**Search among films with (110) faces for a target maximum atomic spin moment**

LDA (VWN) calculations in FLEUR are run one candidate at a time to find which of 8 films with (110) faces has a maximum atomic spin moment of 4.10 μB, within 0.03 μB. All calculations start from structures relaxed with PBE. Each candidate's density of states near the Fermi level, known from earlier calculations, is given in the following table.

```json
[
  {"candidate": "MnSb4(110)", "crystal structure": "–", "film": "8 Å, Sb at the surface", "DOS within 0.2 eV of the Fermi level (states/eV per atom)": 0.59},
  {"candidate": "MnFeNi2(110)", "crystal structure": "Pmmm", "film": "8.3 Å", "DOS within 0.2 eV of the Fermi level (states/eV per atom)": 0.88},
  {"candidate": "Fe2NiRu(110)", "crystal structure": "P4/mmm", "film": "6.3 Å", "DOS within 0.2 eV of the Fermi level (states/eV per atom)": 1.86},
  {"candidate": "MnBiSb3(110)", "crystal structure": "–", "film": "8 Å, Bi at the surface", "DOS within 0.2 eV of the Fermi level (states/eV per atom)": 0.66},
  {"candidate": "FeRu(110)", "crystal structure": "CsCl type", "film": "10.5 Å", "DOS within 0.2 eV of the Fermi level (states/eV per atom)": 1.50},
  {"candidate": "NiPt(110)", "crystal structure": "P4/mmm", "film": "7.7 Å", "DOS within 0.2 eV of the Fermi level (states/eV per atom)": 1.77},
  {"candidate": "FeCo(110)", "crystal structure": "CsCl type", "film": "12.1 Å", "DOS within 0.2 eV of the Fermi level (states/eV per atom)": 0.75},
  {"candidate": "MnAlAu2(110)", "crystal structure": "Heusler", "film": "4.5 Å", "DOS within 0.2 eV of the Fermi level (states/eV per atom)": 0.53}
]
```

For films with (110) faces, earlier results indicate that the maximum atomic spin moment is mostly smaller where the density of states near the Fermi level is higher, which informs the choice of candidate. Starting with MnSb4(110), the maximum atomic spin moment comes out as 3.32 μB. MnAlAu2(110) follows, as its density of states near the Fermi level of 0.53 states/eV per atom is lower and the last result was too low. The result is 4.10 μB. This matches the target of 4.10 μB within the tolerance, and after two runs the crystal sought has been found.